**Finding a crystal with a given minimum direct gap among crystals that contain silicon**

Task: among 13 crystals that contain silicon, find one with a minimum direct gap of 5.786 eV, within 0.200 eV. Each candidate is calculated in turn with PBE0@PBE in GPAW. The geometries used here were relaxed with another method, r2SCAN.

The candidates and their known mean atomic mass are listed here.

\begin{tabular}{lrr}
\hline
candidate & structure & mean atomic mass (u) \\
\hline
Si3SnO8 & P1 & 27.6 \\
Si11Sn & Pmm2 & 35.6 \\
Si2SnO6 & C222 & 30.1 \\
SnSiO4 & Pmma & 35.1 \\
SiO2 & P6\_222 & 20.0 \\
Sr2Si & antifluorite & 67.8 \\
ZrSi2GeO8 & P3m1 & 29.0 \\
SiGeO4 & P-42\_1m & 27.5 \\
Si2SnN4 & Imma & 33.0 \\
Si2Sn2SO7 & Cm & 36.5 \\
SnSiO4 & I-4 & 35.1 \\
Zn4SiSnO8 & I-4 & 38.3 \\
HfSiC2 & R3m & 57.6 \\
\hline
\end{tabular}

Among crystals that contain silicon, earlier results link mean atomic mass and minimum direct gap. A higher mean atomic mass mostly means a smaller minimum direct gap. We pick candidates on that basis.

1. Zn4SiSnO8 is calculated first. Its minimum direct gap is 4.388 eV.
2. That is too low. So a crystal with a lower mean atomic mass is next: Si2SnO6, with 30.1 u. It gives 5.976 eV.

This crystal fits. The search stops here.